At which pressure does the volume per atom of K2S (antifluorite) come to 34.0 Å³, to within 0.2 Å³? This question is addressed through PBE calculations carried out in the unnamed plane-wave code. Calculations can be carried out only at the following settings: -2, -1, 0, 0.3, 0.7, 1.5, 3, 5, 7.5 and 10 GPa.

The initial run was made at 0 GPa and produced 34.6 Å³. Because pressure lowers the volume per atom, a value that is too high indicates which side of the range to pursue. The run at 0.7 GPa was chosen on that basis and yields 33.4 Å³. A linear estimate from the last two results places the target at about 0.35 GPa. The run was made at 0.3 GPa, the closest setting available, and yielded 34.1 Å³. The search is therefore complete, having required three runs in total.